Here I look among 9 crystals of space group Amm2 for one with a minimum direct gap of 3.25 eV within 0.06 eV, calculating each candidate in turn with WC in SIESTA 5.4.2. I start from the formation energies found in earlier calculations, listed here for each candidate.

| candidate | formation energy (eV/atom) |
|---|---|
| HfPbO3 | -2.7006 |
| KLaHf2O6 | -3.4697 |
| BaCaTi2O6 | -3.3279 |
| BaCaZr2O6 | -3.4479 |
| KLaZr2O6 | -3.3842 |
| BaSrZr2O6 | -3.5078 |
| KLaTi2O6 | -3.2889 |
| Ta3VO10 | -2.7225 |
| Zn3CdO4 | -1.4391 |

Earlier results for crystals of space group Amm2 show that those with a higher formation energy mostly have a smaller minimum direct gap. I use this to choose the next candidate.

1. I begin with KLaHf2O6 and get a minimum direct gap of 3.60 eV.
2. Too high. I move to a higher formation energy and choose KLaTi2O6 (-3.2889 eV/atom), which gives 2.04 eV.
3. A linear estimate from the last two results gives a formation energy of about -3.4291 eV/atom. The closest remaining candidate is BaCaZr2O6 (-3.4479 eV/atom), which yields 3.59 eV.
4. Linear estimate: a formation energy of about -3.4130 eV/atom. Among the remaining crystals KLaZr2O6 is closest, with -3.3842 eV/atom, and I find 3.27 eV.

This crystal meets the requirement, and the search ends.